Locating the pressure at which InBSbAs (Pmm2) attains a required Fermi velocity

The aim here is to find the pressure for which InBSbAs (Pmm2) has a Fermi velocity of 6.995 ×10⁵ m/s, to within 0.040 ×10⁵ m/s. Calculations were carried out with VASP 6.6.1 at the PBEsol level. Runs are available at 0, 1.5, 3 and 4.5 GPa and at no other settings.

We began at 4.5 GPa, which yields 7.667 ×10⁵ m/s. Since the first run was made at an extreme setting and the value obtained was too high, the remaining settings all lie on one side. Of these, 3 GPa is the next, and it gives 7.484 ×10⁵ m/s. From the last two runs, a linear estimate puts the target at approximately -1.0 GPa. At 0 GPa, the closest available setting, the value is 6.855 ×10⁵ m/s. The target therefore lies between the results at 0 GPa and 3 GPa, so 1.5 GPa, which lies between them, was tried next. It gives 6.987 ×10⁵ m/s. With the target of 6.995 ×10⁵ m/s now matched within the tolerance, the search ends after four runs.